Goal: find the thickness of a film with (001) faces at which the electron affinity of In2WO6 (P4_2/mnm) equals 3.49 eV to within 0.02 eV. Method: PBE calculations in VASP 6.6.1. For this question, the set of allowed settings is fixed: 4.8, 9.6, 14.5 and 19.3 Å.

The first run, at 4.8 Å, gives 4.28 eV. The result of the first run, made at the edge of the range of settings, was above the target. This leaves settings on one side only. Of these, 14.5 Å is run next, with the result 3.54 eV. That was a step in the right direction, though not far enough. At 19.3 Å, further on, the result is 3.49 eV. This is within the tolerance, so the search ends.